Search over biaxial strain in the (001) plane for a target band gap in Ge4TeSe2S (Pm)

For Ge4TeSe2S (Pm) we set out to find the biaxial strain in the (001) plane at which its band gap reaches 0.82 eV, within 0.01 eV, by calculation with SCAN in GPAW. The geometries entering these calculations come from an earlier relaxation with rVV10. Only the settings -1.5, -1, -0.5 and 0 % were available for runs, and no values between them have been computed.

Our starting point was -1.5 %, where the calculation gave 0.57 eV. After the first run, made at an extreme of the range, came out too low, the direction of the search was fixed, and the following run at -0.5 % produced 0.78 eV. The last step went in the right direction but not far enough, so we continued further to 0 %, which gave 0.82 eV. The target of 0.82 eV is therefore met at 0 %, where the value is 0.82 eV, and three runs were needed to get there.